## Finding the share of Y replaced by Lu that gives NaYS2 (R-3m) a chosen transverse speed of sound

Using PET-OMAD-S in UPET, we search for the share of Y replaced by Lu that gives NaYS2 (R-3m) a transverse speed of sound of 3.10 km/s, within 0.04 km/s. At settings other than 0, 33.3, 66.7 and 100 %, no runs could be done.

The search begins at 33.3 %, and the result there is 2.62 km/s. The value is too low. Since a single run does not show the direction, a second run follows at 0 %, giving 3.12 km/s.

This meets the target within the tolerance, which ended the search. Exactly 3.10 km/s would lie at about 1.3 %, based on interpolation between the runs.